**Search over biaxial strain in the (001) plane for the volume per atom of FeCo3Ni (Cm)**

Target: a volume per atom of 11.014 Å³ for FeCo3Ni (Cm), within 0.010 Å³. Setting varied: biaxial strain in the (001) plane. Method: PET-OMat-S in UPET. Values are available at -2.25, -1.5, -0.75 and 0 %. Other settings have no entries.

First run: at -2.25 %, 10.738 Å³.

Because stretching a crystal usually gives it more volume, a value that is too low calls for a move to -0.75 %. The run with -0.75 % gives 10.931 Å³.

By a straight line through the last two points, the target lies at about -0.10 %. Nearest setting: 0 %. Result: 11.013 Å³.

That is within the tolerance. In total the search took three runs.